### Selecting from films with (100) faces by ionisation energy

The ionisation energy is to be 5.40 eV, within 0.10 eV, for one of 17 films with (100) faces. Candidates are calculated singly with PBE, using GPAW 26.7.0. From earlier calculations, the band gaps of the candidates are as follows.

| candidate | crystal structure | film | band gap (eV) |
|---|---|---|---|
| HfO2(100) | Pca2_1 | 7.9 Å | 4.1 |
| Mg3Br4F2(100) | I4/mmm | 3.9 Å | 2.5 |
| Ga2InAs3(100) | I-4m2 | 4.2 Å | 1.2 |
| Te5Se(100) | C2 | 5.8 Å | 0.2 |
| Si2PbC3(100) | Imm2 | 6.5 Å | 0.3 |
| ZnCd2Se3(100) | I-4m2 | 6.4 Å | 1.5 |
| ScInO3(100) | C2/m | 11.5 Å | 2.4 |
| SiO2(100) | I4_1/amd | 7.1 Å | 4.3 |
| Zn2CdS3(100) | I-4m2 | 3.9 Å | 2.4 |
| Pb4TeS3(100) | C2/m | 14.2 Å | 1.3 |
| ZrHfO4(100) | Cmmm | 10.4 Å | 2.6 |
| Si3Ge(100) | Pmn2_1 | 3.9 Å, H-capped | 2.8 |
| ZrO2(100) | I4_1/amd | 10.1 Å | 3.7 |
| Al2B3As5(100) | C2 | 12.4 Å | 0.9 |
| MgSiO3(100) | C2/m | 20.8 Å | 3.2 |
| GeO2(100) | rutile | 6.7 Å | 2.2 |
| HfGeO4(100) | Cmmm | 13.1 Å | 1.0 |

We are guided by earlier results for films with (100) faces: where the band gap is larger, the ionisation energy is mostly higher as well.

1. We begin with Al2B3As5(100), which gives 4.61 eV.
2. Too low, so ZnCd2Se3(100) is tried next, with its larger band gap of 1.5 eV. Result: 5.60 eV.
3. The linear estimate for the band gap is about 1.4 eV. The nearest candidate left is Pb4TeS3(100) (1.3 eV), giving 5.41 eV.

This is the crystal we were looking for, so the search ends here.